One at a time, candidates from 9 crystals of four elements are calculated with HSE06@PBE in GPAW, until one shows a band gap of 4.8 eV within 0.1 eV. Before these calculations, the structures were relaxed with a different method, PBE.

The candidates and their known mean atomic mass are as follows:

| candidate | structure | mean atomic mass (u) |
|---|---|---|
| Y2SiGeO7 | Pm | 35.5 |
| LaY3Al4O12 | Im-3m | 35.3 |
| Al4Sb2AsP | Pmm2 | 57.2 |
| Ca2InAgO4 | P4/mmm | 45.9 |
| Ca2ZrHfS6 | R3 | 54.2 |
| In2TlSbS4 | I-42m | 85.5 |
| Al2GaAs2P | I-4m2 | 50.8 |
| KNaTe2H2 | Pm | 53.2 |
| Ca2ZnCdO4 | Pm | 40.2 |

Earlier results for crystals of four elements show that those with a higher mean atomic mass mostly have a smaller band gap. This guides the choice of the next candidate.

The calculation for Al2GaAs2P, the first candidate, gives 2.0 eV. The value falls short of the target. Next is LaY3Al4O12, which has a lower mean atomic mass (35.3 u), and it gives 4.8 eV. That matches the target of 4.8 eV, and the search stops with this crystal.